Here 10 crystals of two elements are searched for a bulk modulus of 43.7 GPa, within 3.0 GPa. PBE+D4 runs in CP2K take them one after another.

The mean nearest-neighbour distance of every candidate is known from earlier calculations and listed below.

\begin{tabular}{lr}
\hline
candidate & mean nearest-neighbour distance (Å) \\
\hline
AuSe3 (P4/mmm) & 2.596 \\
InP (zinc blende) & 2.558 \\
SiC (R-3m) & 1.755 \\
CuI (wurtzite) & 2.617 \\
GaP (NiAs type) & 2.558 \\
InSb (zinc blende) & 2.841 \\
CdSe (wurtzite) & 2.657 \\
LaN (rock salt) & 2.643 \\
AlSb (zinc blende) & 2.667 \\
CuCl (wurtzite) & 2.301 \\
\hline
\end{tabular}

Earlier results for crystals of two elements show that a larger mean nearest-neighbour distance mostly goes with a lower bulk modulus. This guides the choice.

To begin, InP was calculated. It gives 65.5 GPa. Above target, so AlSb is chosen for its larger mean nearest-neighbour distance of 2.667 Å. It yields 53.9 GPa. Linear estimate from the last two results: a mean nearest-neighbour distance near 2.763 Å. Of the remaining candidates, InSb, at 2.841 Å, comes nearest. Result: 42.0 GPa. This is the crystal that was looked for.